**Mean nearest-neighbour distance of Ga2PN (P3m1) as a function of biaxial strain in the (0001) plane**

At which biaxial strain in the (0001) plane does Ga2PN (P3m1) reach a mean nearest-neighbour distance of 2.0686 Å, within 0.0020 Å? Runs with PBE in Quantum ESPRESSO answer this. The grid of settings is fixed at -4.5, -3, -1.5 and 0 %, so every run has to use one of these.

Starting at 0 %: 2.0892 Å. Current result: too high. Because stretching a crystal usually moves its atoms apart, -1.5 % is the setting to try next. The run gives 2.0783 Å. Drawing a line through the last two results gives about -2.8 %. At -3 % the result is 2.0676 Å. This result is close enough to 2.0686 Å, and the search ends.